A target transverse speed of sound among crystals of space group I-42m

I searched 8 crystals of space group I-42m for a transverse speed of sound of 2.29 km/s, allowing 0.10 km/s either way, calculating one candidate at a time with PET-OMat-S in UPET 0.3.1. I already had the mean atomic mass of each candidate. The list follows.

| candidate | mean atomic mass (u) |
|---|---|
| NaZn2AlTe4 | 86.4 |
| BeAl2SiAs4 | 48.8 |
| Mg2GaCuSe4 | 62.2 |
| NbCu3Se4 | 74.9 |
| BeAl2SiN4 | 18.4 |
| BeAl2SiP4 | 26.9 |
| Al3Co4SiGe4 | 52.9 |
| InCd2CuS4 | 66.4 |

The choice of candidates follows earlier results for crystals of space group I-42m: there, those whose mean atomic mass is higher mostly have a transverse speed of sound that is lower.

1. The search began with InCd2CuS4, which gave a transverse speed of sound of 2.14 km/s.
2. That is too low, so I moved to a crystal with a lower mean atomic mass: Mg2GaCuSe4, at 62.2 u. It gave 2.26 km/s.

That matches the target of 2.29 km/s within the tolerance, which makes this crystal the one sought. The search took two runs.